# Target density of Ru2B3 (P6_3/mmc) and the corresponding biaxial strain in the (10-10) plane

The aim is to establish, by PET-MAD-S 1.6 calculations in UPET, the biaxial strain in the (10-10) plane at which the density of Ru2B3 (P6_3/mmc) equals 8.086 g/cm³ to within 0.020 g/cm³. Runs are limited to -1, 0, +1 and +2 %, and no intermediate settings are available.

The initial run was made at 0 % and gave 8.301 g/cm³. The value so far is too high. Since stretching a crystal usually lowers its density, the next setting is +2 %, on the side this indicates. It gives 8.094 g/cm³. The value falls within tolerance, which concludes the search after two runs.